### Looking through films with (010) faces for a set value of ionisation energy

The question: which of 11 films with (010) faces has an ionisation energy of 4.7 eV, within 0.1 eV? We calculate the ionisation energy with AM05 in SIESTA, one candidate at a time. The structures used here had already been relaxed with PBE. Earlier calculations give us the band gap of every candidate, listed below.

```
candidate         crystal structure                    film  band gap (eV)
AlGaIn2N4(010)                   Cm                   5.0 Å          0.639
AlGa4As5(010)                    Cm                   4.1 Å          1.767
Ba2LaNbO6(010)                 C2/m                  12.3 Å          3.026
Ga3SbAs2(010)                  Imm2                  12.5 Å          0.640
Ga2S3(010)                       Cc                   6.6 Å          2.023
Li2PdO2(010)                   Immm                   5.7 Å          0.864
Ga3AlAs4(010)                    Cm                  10.2 Å          0.891
Y3Sc2InN6(010)                    –   7 Å, Y at the surface          0.673
GaInAsP(010)                 Pmc2_1                  14.3 Å          0.837
La2YSc2InN6(010)                  –  7 Å, La at the surface          0.321
Al2GaAs2P(010)                 Imm2                  12.0 Å          1.133
```

Earlier results for films with (010) faces show that those with a larger band gap mostly have a higher ionisation energy. We use this to guide the choice. Starting with Ga3AlAs4(010), we get 4.9 eV. That is too high, so next we take a crystal with a smaller band gap: GaInAsP(010), whose band gap is 0.837 eV. It gives 4.7 eV. That matches 4.7 eV within the tolerance, so this crystal is our answer.